The density of crystals of space group Cm that contain oxygen and the search for a wanted value

Among 15 crystals of space group Cm that contain oxygen, the task is to identify a crystal whose density equals 4.26 g/cm³ within 0.20 g/cm³. Each candidate in turn is calculated with PBEsol in VASP.

The table below lists the candidates together with their mean atomic mass, which is already known.

| candidate | mean atomic mass (u) |
|---|---|
| Lu2HfSiO7 | 60.77 |
| CaVAsO6 | 29.10 |
| Mg4Zn3O7 | 28.95 |
| Ta2NbAsO10 | 49.27 |
| Mn3AlAuO8 | 39.75 |
| MgCd2CoO4 | 46.51 |
| Mg3Sc2Al3InO12 | 26.22 |
| Zr3Hf3SN6O2 | 63.82 |
| HfVO4 | 48.90 |
| BaSrBi2O6 | 73.89 |
| HfAlGaMoO8 | 41.59 |
| Mg2MoSiO7 | 25.88 |
| MgZn7O8 | 38.12 |
| Zr2HfTiO8 | 44.73 |
| MgZnO2 | 30.42 |

Among crystals of space group Cm that contain oxygen, earlier results show that those with a higher mean atomic mass mostly also have a higher density. This trend guided the choice of candidates.

The first candidate is Lu2HfSiO7, and its density comes out as 7.23 g/cm³. With the result too high, MgZnO2 is chosen next for its lower mean atomic mass of 30.42 u. It gives 4.26 g/cm³. The result agrees with the target of 4.26 g/cm³ within the tolerance, and the search among the crystals ends here.